### Finding a crystal with a chosen density among crystals of space group I4/mmm

Out of 11 crystals of space group I4/mmm, the goal is one with a density of 6.5 g/cm³, within 0.3 g/cm³. Candidates are calculated one after another with LDA in SIESTA.

The table below gives the known mean atomic mass of each candidate.

```
candidate    mean atomic mass (u)
Li3BrCl2                       29
Sr3Ga2Cl2O5                    46
Ga                             70
YPd2Si2                        72
Ru2MoSi6                       52
V2Sn                           74
Au2SeO2                       101
Re2W                          185
CdBi2                         177
Ba4As2O                       102
Ba2HfO4                        74
```

For crystals of space group I4/mmm, previous results suggest that the mean atomic mass and the density tend to rise together. So a candidate with a higher mean atomic mass is likely to have a higher density as well.

1. I started with V2Sn, which gives 8.1 g/cm³.
2. We are above the target, so I chose Ru2MoSi6, which has a lower mean atomic mass (52 u). The calculation gives 6.7 g/cm³.

So this crystal is the one, found after two runs.